Among 13 crystals that contain manganese, which one reaches a maximum zone-centre phonon frequency without LO shift of 313 cm⁻¹, to within 20 cm⁻¹? Candidates are calculated one by one with PBEsol in the unnamed code. The following table shows the mean nearest-neighbour distance of the candidates, as obtained in earlier calculations.

```
candidate    structure  mean nearest-neighbour distance (Å)
MnZnNiRh          Pmmm                               2.5270
MnCoIrGe         F-43m                               2.5464
MnBe3       Cu3Au type                               2.2794
YMnC            P4/nmm                               2.2229
ThMn2Ge2        I4/mmm                               2.5473
VMnB2             Amm2                               1.9755
Mn2FeAs6C6       P-31m                               1.8601
MnCoSb4           P2/m                               2.5358
MnAl2Ir         P4/mmm                               2.5570
MnPt         CsCl type                               2.6641
MnInNiRh          Pmmm                               2.6548
La2Mn2O7         Fd-3m                               2.0143
MnCrSe2          P-3m1                               2.5487
```

The choice is guided by earlier results for crystals that contain manganese. In these, crystals with a larger mean nearest-neighbour distance mostly have a lower maximum zone-centre phonon frequency without LO shift.

The calculation for VMnB2, the first candidate, gives 814 cm⁻¹. Above target. The next choice is MnZnNiRh, with a larger mean nearest-neighbour distance of 2.5270 Å, giving 282 cm⁻¹. Too low, so I pick MnBe3, whose mean nearest-neighbour distance is smaller at 2.2794 Å. Its result is 592 cm⁻¹. Summary after three runs: the search found no crystal. With 313 cm⁻¹ as the target, the search rule and the results in hand place the wanted mean nearest-neighbour distance between 2.2794 Å and 2.5270 Å, and no remaining candidate has a value there. The closest result was 282 cm⁻¹, for MnZnNiRh.